Among 11 crystals that contain germanium, one is sought whose longitudinal speed of sound equals 3.72 km/s within 0.20 km/s. Each candidate is calculated in turn with PET-OMAD-S in UPET 0.3.1. Earlier calculations give the volume per atom of each candidate, as listed in the following table.

```
candidate    structure  volume per atom (Å³)
MgCdGe2O6           R3                  10.5
GeSnPb2          P-4m2                  34.8
Zr2SiGe         P2_1/m                  17.8
Ge3Sn            P-4m2                  25.6
Si3Ge3N8            Cc                  11.4
W2MoSi5Ge           Cm                  13.6
Be2GeSnP4          I-4                  18.4
Si4GeSnPbC5         Cm                  13.8
TaSi3Ge2C2          Cm                  14.2
Ti2WSi2Ge4          C2                  14.7
Si7GeC8           P3m1                  10.5
```

The choice is guided by earlier results for crystals that contain germanium, in which a larger volume per atom was mostly accompanied by a lower longitudinal speed of sound.

The first calculation is made for W2MoSi5Ge and yields 6.77 km/s. Since the result is above the target, a crystal with a larger volume per atom is chosen next. This is Ge3Sn, whose volume per atom is 25.6 Å³, and its result is 4.13 km/s. Because the last result is too high, the search moves to a crystal with a larger volume per atom, namely GeSnPb2 (34.8 Å³). The result is 2.80 km/s. The search ended without a match. Judging from the results so far and the rule that guided the search, the sought crystal should have a volume per atom between 25.6 Å³ and 34.8 Å³, but none of the untried candidates falls in that range. The closest result, 4.13 km/s, belonged to Ge3Sn.